**Finding a target maximum zone-centre phonon frequency without LO shift among crystals of three elements**

Using MACE-MPA-0+D3(BJ) in MACE 0.3.16, we calculate the maximum zone-centre phonon frequency without LO shift of candidates from a set of 10 crystals of three elements, one at a time, until one lies within 10.0 cm⁻¹ of 418.4 cm⁻¹.

Here are the mean nearest-neighbour distances of the candidates, all from earlier calculations.

\begin{tabular}{lrr}
\hline
candidate & structure & mean nearest-neighbour distance (Å) \\
\hline
Ca3ZnO4 & Pm-3m & 2.3397 \\
Mg2PBr & P-6m2 & 2.6015 \\
Al2SeS & P-3m1 & 2.3778 \\
GeSnP2 & R3m & 2.3977 \\
CdHgI4 & P-4m2 & 2.8289 \\
ZnSiN2 & R3m & 1.7807 \\
Na3AgO2 & R-3m & 2.1035 \\
InAgS2 & I-42d & 2.4990 \\
Ba2Br2O & Cmmm & 2.9256 \\
K8SeS3 & Pm-3m & 3.1940 \\
\hline
\end{tabular}

Among crystals of three elements, a larger mean nearest-neighbour distance mostly goes with a lower maximum zone-centre phonon frequency without LO shift, according to earlier results. That helps us decide which candidate to try. For GeSnP2, the first crystal we try, the result is 379.7 cm⁻¹. That is too low, so we move to a crystal with a smaller mean nearest-neighbour distance: Ca3ZnO4, at 2.3397 Å. It gives 416.8 cm⁻¹. Its value is close enough to 418.4 cm⁻¹, which makes it the crystal we wanted. The search took two runs.